### Sifting through manganese-doped crystals that contain silicon for a given change in volume per atom

Calculations with MACE-MPA-0 in MACE are made one candidate at a time, to find which of 11 manganese-doped crystals that contain silicon has a change in volume per atom of -0.406 %, within 0.080 %.

For every candidate, the distance to the site's neighbours is known from previous calculations:

| candidate | crystal structure | defect | mean distance to neighbours (Å) |
|---|---|---|---|
| W3MoSi8 | P2/m | Mn-doped, cell of 24 atoms | 2.5602 |
| W2MoSi6 | C222 | Mn-doped, cell of 36 atoms | 2.5607 |
| Si2GeSn | Pmm2 | Mn-doped, cell of 32 atoms | 2.4482 |
| CrCo2Si | Heusler | Mn-doped, cell of 32 atoms | 2.4471 |
| TiSi | Cmmm | Mn-doped, cell of 32 atoms | 2.6782 |
| Co3NiSi4 | R3 | Mn-doped, cell of 32 atoms | 2.5347 |
| WMoSi4 | P4/mmm | Mn-doped, cell of 24 atoms | 2.5780 |
| V3Co2NiSi3 | P3m1 | Mn-doped, cell of 36 atoms | 2.3639 |
| HfTiSi2 | P2_1/m | Mn-doped, cell of 32 atoms | 2.6366 |
| Ru4Si3Ge | R3 | Mn-doped, cell of 32 atoms | 2.7001 |
| SiGe5 | P6_3mc | Mn-doped, cell of 36 atoms | 2.4837 |

Among manganese-doped crystals that contain silicon, a larger distance to the site's neighbours has mostly gone together with a smaller change in volume per atom in earlier results, and that pattern guides the search.

Starting with Mn-doped HfTiSi2, the calculation gives -1.157 %. Since the value is below the target, Mn-doped W3MoSi8 follows, its distance to the site's neighbours of 2.5602 Å being smaller. It returns -1.496 %. The result for Mn-doped W3MoSi8 moved away from the target, against the rule of thumb, so distance to the site's neighbours is not all that counts. The search goes on. To bring the value up, a crystal with a smaller distance to the site's neighbours is chosen: Mn-doped CrCo2Si, at 2.4471 Å. It gives -0.360 %. This is the crystal the search was looking for, found after three runs.